## Which of the crystals of space group P3m1 has the wanted maximum zone-centre phonon frequency without LO shift

Which of 10 crystals of space group P3m1 has a maximum zone-centre phonon frequency without LO shift of 817.65 cm⁻¹, within 20.00 cm⁻¹? To find out, the maximum zone-centre phonon frequency without LO shift is calculated with PBEsol in VASP for one candidate at a time. For each candidate, the mean nearest-neighbour distance is already known from earlier calculations, and we list it below.

| candidate | mean nearest-neighbour distance (Å) |
|---|---|
| MgCd5Se6 | 2.6202 |
| LaScO3 | 2.1798 |
| Ga2SbAsN2 | 2.1393 |
| Sn2SbI | 3.0516 |
| Al2GaBi3 | 2.7445 |
| Al2InP3 | 2.3898 |
| AgPdSnSb | 2.7346 |
| Zn2CdSe2S | 2.4101 |
| CdGeN2 | 1.9239 |
| BaSrCdAs2 | 2.9800 |

Among crystals of space group P3m1, a larger mean nearest-neighbour distance mostly goes with a lower maximum zone-centre phonon frequency without LO shift, as earlier results show. This tells us which candidates to try first.

For BaSrCdAs2, the first candidate, the calculation yields 163.38 cm⁻¹. We are below the target, so a crystal with a smaller mean nearest-neighbour distance comes next. For CdGeN2, with 1.9239 Å, the value is 818.64 cm⁻¹. With this value inside the tolerance, the search is complete after two runs, and this crystal is the one sought.